The question is which of 12 crystals of three elements has a volume per atom of 24.952 Å³, to within 1.000 Å³. To answer it, we calculate the volume per atom candidate by candidate, using rSCAN in VASP. For every candidate, the mean atomic mass is known in advance:

```
candidate                  mean atomic mass (u)
Cs2SnBr6 (Fm-3m)                             96
CdSnP2 (P-4m2)                               73
Zr2TiO6 (P-3m1)                              36
MgSiAs2 (R-3m)                               51
Al3SbAs2 (P3m1)                              59
NbPbO3 (cubic perovskite)                    70
Ba2AsCl (R-3m)                               96
LiNbO3 (R3c)                                 30
GaInN2 (P-4m2)                               53
Ba4MgO5 (I4/m)                               65
LiAl2Pd (Heusler)                            42
V2GeC (P6_3/mmc)                             47
```

Here is a helpful pattern from earlier results: among crystals of three elements, the mean atomic mass and the volume per atom mostly rise together. So we let the mean atomic mass guide our choice. We start with Zr2TiO6. Its volume per atom comes out as 10.377 Å³. The value is below the target. We move to a higher mean atomic mass and pick NbPbO3, with 70 u, which gives 13.329 Å³. To bring the value up, we go to a crystal with a higher mean atomic mass: Cs2SnBr6, at 96 u. This gives 36.611 Å³. To bring the value down, we go to a crystal with a lower mean atomic mass: CdSnP2, at 73 u. This gives 25.432 Å³. That is the crystal we wanted. The search ends here.